Finding the shear strain between [010] and [001] that gives PtMo (Pmma) a target mean nearest-neighbour distance

The question here is at which shear strain between [010] and [001] the mean nearest-neighbour distance of PtMo (Pmma) reaches 2.7101 Å, within 0.0010 Å, and we answer it with MEAM calculations in LAMMPS. The calculations can only be carried out at 0, +1.2, +2.4 and +3.6 %, so the answer has to come from among these settings.

Starting from 0 %, the result is 2.7324 Å.

Since the extreme setting we began with gave a value that was too high, the search could only proceed in one direction. Running +1.2 % next gave 2.7275 Å.

The value changed the right way but fell short, so we push on to +2.4 %, which yields 2.7208 Å.

From a straight line through the previous two points, the target should lie at roughly +4.3 %. Running at the nearest setting, +3.6 %, gives 2.7107 Å.

That is close enough to the target of 2.7101 Å, and no further runs are needed.